Log: screening crystals of three elements by maximum zone-centre phonon frequency without LO shift

I want to find which of 10 crystals of three elements has a maximum zone-centre phonon frequency without LO shift of 719.9 cm⁻¹, within 20.0 cm⁻¹. I calculate the maximum zone-centre phonon frequency without LO shift for one candidate at a time with SevenNet-0+D3(BJ) in SevenNet 0.13.0. From earlier calculations I already have the volume per atom of each candidate:

<table>
<tr><th>candidate</th><th>volume per atom (Å³)</th></tr>
<tr><td>AlBiO3 (P3m1)</td><td>13.1</td></tr>
<tr><td>Mg2AsBr (R3m)</td><td>28.0</td></tr>
<tr><td>GaInTe2 (R3m)</td><td>32.6</td></tr>
<tr><td>Si6GeC7 (R3m)</td><td>10.5</td></tr>
<tr><td>Hf2SnS6 (C2/m)</td><td>21.7</td></tr>
<tr><td>Ga3InS4 (P3m1)</td><td>22.6</td></tr>
<tr><td>Ga4TeSe3 (P3m1)</td><td>25.9</td></tr>
<tr><td>ScNbAs2 (P-6m2)</td><td>18.6</td></tr>
<tr><td>Be4CdSe5 (I-4m2)</td><td>18.8</td></tr>
<tr><td>Ga7InTe8 (P3m1)</td><td>30.5</td></tr>
</table>

From what I have seen before for crystals of three elements, the maximum zone-centre phonon frequency without LO shift tends to fall as the volume per atom rises. I pick candidates on that basis.

Candidate 1 is Hf2SnS6. Result: 328.1 cm⁻¹. To bring the value up I chose Si6GeC7, whose volume per atom of 10.5 Å³ is smaller. Its result is 855.2 cm⁻¹. By a straight line through the last two points, the target lies at a volume per atom of about 13.4 Å³. Of the candidates left, AlBiO3 is closest with 13.1 Å³. It gives 729.9 cm⁻¹. Good enough: this crystal meets the target, and it took three runs.